The task is to find the biaxial strain in the (111) plane that brings the strain normal to the plane of GaAs (zinc blende) to −0.6 %, within 0.2 %, with PBEsol calculations in GPAW. No settings other than -3, -1.5, +1.5 and +3 % were accessible to the calculations.

At −3 %, the first run yields 1.6 %.

The value so far is too high. Since a crystal that is stretched in a plane usually gets thinner across it, the next setting is +1.5 %, which gives −0.7 %. This falls within the tolerance, which concludes the search.